# Screening crystals of space group Fmmm by density

The target was a density of 15.89 g/cm³, within 0.40 g/cm³, among 12 crystals of space group Fmmm. Calculations used PET-OMat-S in UPET, one candidate at a time.

The mean atomic mass of each candidate was already known and is listed below.

| candidate | mean atomic mass (u) |
|---|---|
| Co7Pd | 65 |
| SnPb3TeSe2S | 132 |
| FeNiB | 42 |
| CoNiB | 43 |
| TaMo2 | 124 |
| InTlAsBr | 119 |
| W5Mo2 | 159 |
| Fe2Co3Ni3 | 58 |
| W2Mo | 155 |
| SrPd2As2 | 90 |
| BaCo2CO | 57 |
| TaW2 | 183 |

The search drew on earlier results for crystals of space group Fmmm, in which a higher mean atomic mass mostly coincided with a higher density.

The first candidate was InTlAsBr, with a calculated density of 6.37 g/cm³. The result lay below the target. The next candidate, TaW2, had a higher mean atomic mass (183 u) and gave 18.12 g/cm³. A straight line through the last two results put the target at a mean atomic mass of about 171 u. Of the remaining candidates, W5Mo2 came nearest (159 u) and gave 16.41 g/cm³. A linear estimate from the last two results placed the target near a mean atomic mass of 152 u. The closest candidate left was W2Mo, at 155 u, which gave 15.99 g/cm³. This crystal met the target, so the search stopped here.